# Adjusting biaxial strain in the (010) plane to reach a chosen strain normal to the plane in AlGa6InN8 (Pm)

I wanted to find the biaxial strain in the (010) plane at which the strain normal to the plane of AlGa6InN8 (Pm) reaches -0.6 %, within 0.1 %, using PBEsol calculations in the unnamed plane-wave code. Calculations can be carried out at -1, -0.5, +0.5 and +1 % and at no other setting.

The first run, at +0.5 %, gave -0.3 %. So far the result is too high. It is known that a crystal that is stretched in a plane usually gets thinner across it. On that basis I continued with +1 %, which gave -0.6 %. The result lies within the tolerance of the target, so no further runs are needed.